## Locating the biaxial strain in the (11-20) plane at which Al3As2P (P3m1) attains a target volume per atom

This study identifies, by calculation, the biaxial strain in the (11-20) plane required for the volume per atom of Al3As2P (P3m1) to equal 22.769 Å³ within 0.020 Å³. All runs use PBE as implemented in VASP. The settings considered here are limited to 0, +0.5, +1 and +1.5 %.

The first calculation, at +1.5 %, gives 23.101 Å³. The result to date is too high. It is established that stretching a crystal usually gives it more volume, so the search continues with +1 %, for which a value of 22.934 Å³ is obtained.

From a linear estimate through the last two points, the target should lie at roughly +0.51 %. At +0.5 %, the closest available setting, we obtain 22.770 Å³. The target is reproduced within the tolerance, and the search terminates at this point.